Search for the share of Zn replaced by Cd that brings the lattice parameter a of MgZnTe2 (P3m1) to 4.60 Å, within 0.01 Å, using r2SCAN calculations in GPAW. We are restricted to 0, 33.3, 66.7 and 100 %. Any other setting cannot be run.

The first calculation, at 0 %, comes out at 4.42 Å.

A value below the target at the end of the range leaves only one direction open. The run with 33.3 % comes next and gives 4.48 Å.

From a linear estimate the target lies at about 100 %. The run at 100 %, as near as is available, gives 4.60 Å.

This is close enough to 4.60 Å, so the search ends here, after three runs.